Finding the biaxial strain in the (10-10) plane that gives Mg2Pt3O8 (R-3m) a target volume per atom

The goal is a volume per atom of 12.32 Å³, within 0.02 Å³, for Mg2Pt3O8 (R-3m), and the setting we vary is the biaxial strain in the (10-10) plane. All runs use MACE-MPA-0 in MACE 0.3.16. Runs are only possible at the following settings: 0, +1, +2 and +3 %.

Starting from +3 %, the result is 12.48 Å³. Our current value is too high. Physics points the way here: stretching a crystal usually gives it more volume. Following that, we moved to +2 % and obtained 12.33 Å³. That is close enough to the target of 12.32 Å³, and no further runs are needed.